### A search through crystals that contain magnesium for a wanted value of formation energy

Among 11 crystals that contain magnesium, one with a formation energy of −1.13 eV/atom, within 0.10 eV/atom, is to be found. Candidates are calculated one by one with PBEsol in GPAW 26.7.0.

The table below lists the mean nearest-neighbour distance for each candidate, taken from earlier calculations.

```
candidate   structure  mean nearest-neighbour distance (Å)
NaMgHBr2         Pmmm                                 2.47
Mg2Zn2SeS3       Pmm2                                 2.38
MgZn2            Cmcm                                 2.65
MgZn2O3          Immm                                 2.12
MgCd2SeS2        P3m1                                 2.50
MgCdSe2        Pmc2_1                                 2.58
NaMgVO4          Cmcm                                 1.82
BaMgAgN         F-43m                                 2.99
MgZnO2           R-3m                                 2.11
BaMg2Pb2       P4/nmm                                 3.06
CaMgF4         P4/mmm                                 2.22
```

Earlier calculations on crystals that contain magnesium show that the formation energy mostly increases with the mean nearest-neighbour distance. This rule, which we apply only to crystals that contain magnesium, guides the choice. The first candidate is CaMgF4, and its formation energy comes out as −3.62 eV/atom. This is too low, so we turn to a crystal with a larger mean nearest-neighbour distance: BaMg2Pb2, with 3.06 Å. It gives −0.43 eV/atom. From a straight line through the last two results we estimate a mean nearest-neighbour distance of 2.88 Å. The nearest candidate left is BaMgAgN, with 2.99 Å, giving 0.41 eV/atom. Here the guide fails, since BaMgAgN moved away from the target. The mean nearest-neighbour distance is only part of the story, so we keep searching. We are above the target, so we move to MgCd2SeS2, with a smaller mean nearest-neighbour distance of 2.50 Å. Its result is −0.85 eV/atom. A straight line through the last two results puts the target at a mean nearest-neighbour distance of about 2.39 Å. Of the remaining crystals, Mg2Zn2SeS3 comes nearest (2.38 Å), and it gives −1.06 eV/atom. Since this crystal meets the target, the search is finished after five runs.